Screening crystals that contain carbon for a given bulk modulus

Which of 10 crystals that contain carbon has a bulk modulus of 256.7 GPa, within 5.0 GPa? To answer this, the bulk modulus is computed with PET-OMat-S, using UPET, for one candidate at a time. The following table summarizes the volume per atom of the candidates, as obtained in earlier calculations.

```
candidate	structure	volume per atom (Å³)
HfTa4NbC6	Cmmm	11.4
Si3C5	P-43m	9.3
Si3C	Fmm2	15.6
HfTi5C3N3	Pm	10.3
SiC3	Imm2	8.2
Si7C	P-43m	17.5
Hf5CN4	I4/m	11.9
Si2SnC3	Cm	12.4
Si3GeC2	P6_3mc	13.2
ZrHf3CN	Amm2	16.1
```

Earlier results for crystals that contain carbon indicate that the volume per atom and the bulk modulus mostly move in opposite directions. Candidates with a larger volume per atom are therefore expected to have a lower bulk modulus.

For the first candidate, Si3C, the calculated bulk modulus is 119.0 GPa. The value falls short of the target. The next choice is Si3C5, which has a smaller volume per atom of 9.3 Å³, and the calculation gives 227.8 GPa. Because the last result is too low, the search moves to a crystal with a smaller volume per atom, namely SiC3 (8.2 Å³). The result is 253.9 GPa. With 253.9 GPa, SiC3 meets the target of 256.7 GPa, after three runs in all.